What pressure puts the lattice parameter c of TiNbPb2O6 (P4/mmm) at 7.84 Å? Within 0.01 Å is good enough. We try settings one by one with PBEsol in VASP 6.6.1. Runs are possible at 0, 2.5, 5 and 10 GPa. That's the full list.

We start at 0 GPa. That gives 7.96 Å. The last value was too high. We know pressure usually shortens the lattice parameters. That tells us the side to search. 5 GPa is next, and it gives 7.89 Å.

The straight line through the last two results reaches the target near 8.6 GPa. So next is 10 GPa, the closest we have. That gives 7.83 Å. That is close enough to 7.84 Å. The search is done after three runs.

Here are all the runs, in the order we made them.

| pressure (GPa) | c (Å) |
|---|---|
| 0 | 7.96 |
| 5 | 7.89 |
| 10 | 7.83 |